At what biaxial strain in the (0001) plane is the effective hole mass of MoS2 (R3m) 0.70 mₑ, to within 0.01 mₑ? We find out with PBEsol calculations in CP2K 2026.2. The geometries are those relaxed beforehand with PBE+D3(BJ). Runs are possible only at -1, -0.5, 0, +0.5 and +1 %.

At 0 %, the first result is 0.65 mₑ. The value is too low. To learn which way it moves, we run at -0.5 % as well and obtain 0.67 mₑ. A straight line through the last two runs reaches the target near -1.25 %. The nearest available setting is -1 %, which gives 0.70 mₑ. This lies within the tolerance, so the search ends after three runs.